**PbF2 (fluorite): share of Pb replaced by Ba needed for a given transverse speed of sound**

Looking for the share of Pb replaced by Ba that gives PbF2 (fluorite) a transverse speed of sound of 1.661 km/s (within 0.010 km/s). Using PET-OMAD-S in UPET. We can compute at 0, 25, 50, 75 and 100 % and at no other settings.

Initial setting 0 %. Got 1.551 km/s. The first run used the setting at one end of the range. Its value was too low. Only settings on one side are left, so 50 % is next. It gives 1.688 km/s. Results at 0 % and 50 % bracket the target. Tried 25 %. Got 1.659 km/s. This meets the target of 1.661 km/s. Done after three runs.